Searching among crystals of four elements for a target Young's modulus

We search 8 crystals of four elements for one with a Young's modulus of 49.2 GPa to within 4.0 GPa. Candidates are calculated one after another using SevenNet-l3i5+D3(BJ) in SevenNet 0.13.0.

The formation energy of each candidate is known from earlier calculations and is listed in the following table.

```
candidate    structure  formation energy (eV/atom)
MnBi2Te2Se2       R-3m                       −0.33
W2Mo2SeS7         P3m1                       −0.93
Ga2InCuO4        P-6m2                       −1.39
Mo4TeSe6S           Pm                       −0.67
BaSrSn2O4         P2_1                       −2.09
HfZn4SiO8          I-4                       −2.10
Ge3SnSe4S4          P1                       −0.32
Y4HfTi3O14        R-3m                       −3.45
```

The choice of the next candidate follows a tendency seen in earlier results for crystals of four elements, where a higher formation energy mostly goes with a lower Young's modulus.

1. A first calculation for HfZn4SiO8 yields 79.1 GPa.
2. With the result above the target, we continue with Ga2InCuO4, whose formation energy is higher at −1.39 eV/atom. It gives 135.0 GPa.
3. Contrary to the rule of thumb, Ga2InCuO4 takes the result further from the target. The formation energy evidently does not decide alone, and we continue. Since the result is too high, the next candidate should have a higher formation energy. We choose Ge3SnSe4S4, with −0.32 eV/atom, and obtain 21.6 GPa.
4. The last two results define a straight line that reaches the target at a formation energy of about −0.58 eV/atom. The nearest candidate still available is Mo4TeSe6S, with −0.67 eV/atom, and its result is 47.3 GPa.

No further crystals need to be examined, since this one meets the target within the tolerance.